### Adjustment of strain along [110] under uniaxial stress to a target transverse strain in Zr2CuAgSi4 (P-4m2)

The target is a transverse strain of -0.19 % for Zr2CuAgSi4 (P-4m2), with a tolerance of 0.02 %. The strain along [110] under uniaxial stress is varied between runs, each calculated with PET-OMat-S in UPET. At settings other than -1, -0.5, +0.5 and +1 %, no runs could be done.

Starting at -0.5 %, one obtains 0.12 %. It is known that a crystal that is stretched in one direction usually shrinks across it. With the current value too high, the search therefore moves to +0.5 %, where the result is -0.14 %. The change was in the right direction but insufficient, so the setting is moved further to +1 %. This gives -0.26 %. The settings +0.5 % and +1 % are adjacent, and the target of -0.19 % lies between their results, but neither result falls within the tolerance. The closer of the two is +0.5 %, with -0.14 %. Linear interpolation between them reaches the target at about +0.71 %.